### Screening crystals of space group R3 for a specified band gap

To find which of 11 crystals of space group R3 reaches a band gap of 5.709 eV within 0.200 eV, the band gap is calculated for one candidate after another with r2SCAN in the unnamed code. Geometries were taken from a prior relaxation with PBE.

The mean atomic mass of each candidate is already known and is listed below.

| candidate | mean atomic mass (u) |
|---|---|
| Cu2GeSnO6 | 41.44 |
| Ga3InO6 | 42.00 |
| Ti3InO6 | 35.44 |
| Co3PdSi3Ge | 55.01 |
| AlInO3 | 37.96 |
| MnCoRu2O6 | 41.20 |
| Li7TaO6 | 23.25 |
| Zn2SiSnO6 | 37.35 |
| TiIn3O6 | 48.83 |
| LuAl3O6 | 35.19 |
| AlGa3In4O12 | 44.37 |

The choice follows a trend seen in earlier results for crystals of space group R3: where the mean atomic mass is higher, the band gap is mostly smaller.

Starting with AlInO3 gives a band gap of 2.931 eV.

The value is below the target, so LuAl3O6 comes next. Its mean atomic mass, 35.19 u, is lower, and its result is 5.657 eV.

This meets the target: LuAl3O6, with 5.657 eV.